Which strain along [111] under uniaxial stress brings the band gap of GaAs (zinc blende) to 1.17 eV, within 0.02 eV, can be answered with HSE06 calculations in VASP 6.6.1, and that is what was done here. Runs are only possible at 0, +1.2, +2.4 and +3.6 %, so the answer has to come from one of those settings.

Starting at +1.2 %, the calculation yields 1.28 eV. That is higher than wanted. To find out in which direction to move, a second run was done at 0 %, with the result 1.39 eV.

A linear estimate from the last two results points to roughly +2.4 %. Running at +2.4 %, the nearest setting to that, gives 1.16 eV. That falls within the tolerance, so no further runs are needed.

The table below lists every run from the steps above, in the order they were carried out.

```
strain (%)  band gap (eV)
1.2                  1.28
0                    1.39
2.4                  1.16
```